At which strain along [001] under uniaxial stress does the density of TaAl3 (I4/mmm) come to 6.721 g/cm³, within 0.008 g/cm³? I answered this with calculations using PET-OMat-S in UPET. Only -2, -1, 0, +1 and +2 % can be used as settings.

At +1 %, the first calculation yields 6.755 g/cm³.

I found the value to be too high. As stretching a crystal usually lowers its density, the next setting to try was +2 %, and it gave 6.718 g/cm³. That is close enough to the target of 6.721 g/cm³, and no further runs were needed.